We searched for the biaxial strain in the (010) plane at which RuWO4 (Cmmm) had a mean nearest-neighbour distance of 1.963 Å, allowing a deviation of 0.002 Å. All runs used PET-MAD-S 1.6 in UPET. We restricted ourselves to -2, -1, 0, +1 and +2 %, because no calculations could be carried out at any other setting.

Our first run was at 0 %. It gave 1.956 Å. At this point the value was too low. We knew that stretching a crystal usually moves its atoms apart, so we chose +2 % as the next setting, on the side that this pointed to. It gave 1.973 Å. A linear estimate from the last two runs put the target near +0.8 %. We used +1 %, the closest setting we could take, and obtained 1.964 Å. Since this was close enough to the target of 1.963 Å, no further runs were needed.